# Target mean nearest-neighbour distance for Si (diamond): a search over the share of Si replaced by Ge

To find the share of Si replaced by Ge for which the mean nearest-neighbour distance of Si (diamond) is 2.365 Å (within 0.002 Å), I ran a series of PET-MAD-S 1.6 calculations in UPET 0.3.1. Only 0, 12.5, 50, 87.5 and 100 % can be used as settings.

A first run at 100 % results in 2.463 Å.

First run: an extreme setting, and the value is too high. There is nothing further out in that direction, so the search moves the other way. 50 % gives 2.405 Å.

A straight line through the last two runs reaches the target at about 16 %. The nearest available setting is 12.5 %, which gives 2.364 Å.

The value is within the tolerance, so the search was complete after three runs.